At which thickness of a film with (111) faces does Cs2GeCl6 (Fm-3m) have a band gap of 2.246 eV? A deviation of up to 0.020 eV is accepted. The search uses PBE calculations run in VASP. The crystal structures had been relaxed with LDA before these calculations. Runs are possible only at the following settings: 5.7, 11.4, 17.1 and 22.8 Å.

Run 1: 11.4 Å. Result: 2.333 eV.

This value is too high. One run does not show which way to go. A second run is therefore made at 22.8 Å. It gives 2.204 eV.

Between 11.4 Å and 22.8 Å the result crosses the target. The run at 17.1 Å falls in this interval. It yields 2.248 eV.

This value is within the tolerance around the target of 2.246 eV. The search is complete after three runs.

All runs from this protocol are collected in the following table. They appear in the order of execution.

```
thickness (Å)  band gap (eV)
11.4                   2.333
22.8                   2.204
17.1                   2.248
```